# Si5GeN8 (R-3m): minimum direct gap as controlled by pressure

Using PBEsol in GPAW, the pressure was adjusted from run to run to bring the minimum direct gap of Si5GeN8 (R-3m) to 2.47 eV, within 0.01 eV. The available settings are limited to 0, 3, 6, 9 and 12 GPa.

At 0 GPa, the starting point, the result is 2.35 eV. An undershoot at the very first run, which used the outermost setting, leaves a single direction open. Moving one step in that direction, to 6 GPa, gives 2.43 eV. The last two runs, joined by a straight line, point to about 9.0 GPa. Taking the nearest available setting, 9 GPa, gives 2.47 eV. The value is accepted, being within the tolerance, and the search ends.